The target is a band gap of 2.60 eV, within 0.10 eV, among 11 crystals of space group Fdd2. Each candidate is calculated in turn with PBE, using CP2K 2026.2. Relaxed structures served as input, obtained beforehand with PBEsol. The mean atomic mass of each candidate is already known:

\begin{tabular}{lr}
\hline
candidate & mean atomic mass (u) \\
\hline
Ta2Te2O9 & 59 \\
ZrP2S6 & 38 \\
Nb2Te2O9 & 45 \\
In2O3 & 56 \\
Ca2Pd2Ge & 73 \\
Sc2O3 & 28 \\
Ta2Te2S9 & 70 \\
TiSiGe & 50 \\
Ta2Te2Se9 & 102 \\
ZrHfN2 & 74 \\
V2Te2O9 & 39 \\
\hline
\end{tabular}

Earlier results for crystals of space group Fdd2 show that those with a higher mean atomic mass mostly have a smaller band gap. This guides the choice among the candidates. The search opens with TiSiGe, whose band gap comes out as 0.00 eV. The value is below the target. A candidate with a lower mean atomic mass, Sc2O3 at 28 u, gives 2.63 eV. This is the crystal the search was looking for, found after two runs.